# Picking a crystal from crystals that contain lanthanum by its volume per atom

Which of 17 crystals that contain lanthanum had a volume per atom of 33.37 Å³, within 0.70 Å³? To find out, we calculated the volume per atom of one candidate at a time, using PBEsol in VASP 6.6.1. The mean atomic mass of each candidate was known beforehand and is listed below.

```
candidate,structure,mean atomic mass (u)
LaHfN2,R-3m,86.35
KLaC2O6,Cm,29.80
LaYAl2O6,Fm-3m,37.78
LaYAl2O6,I-42m,37.78
LaLuO3,P-3m1,72.38
LaYSe3,Pnma,92.95
LaScAlGaO6,R3,37.66
LaTaGe2O6,P4/mmm,56.11
La3ScO6,Cm,55.77
CaLaAlO4,I4mm,38.57
LiLa,P4/mmm,72.92
Sr3LaTa3O12,R3m,59.82
LaAlS3,I-4m2,52.41
La2Sc2SiPb,I4mm,100.50
LaTe,NiAs type,133.25
La2TiNiS6,Fm-3m,57.67
LaNbC2,R-3m,63.96
```

From earlier results we knew that, for crystals that contain lanthanum, the volume per atom mostly rose with the mean atomic mass. So when we needed a larger volume per atom, we looked at candidates with a higher mean atomic mass.

The first candidate was LaLuO3, and its volume per atom came out as 14.00 Å³.

We were below the target. Following the rule of thumb, we tried LaTe, whose mean atomic mass of 133.25 u is higher. The result was 33.28 Å³.

This was the crystal we had been looking for, so the search stopped here.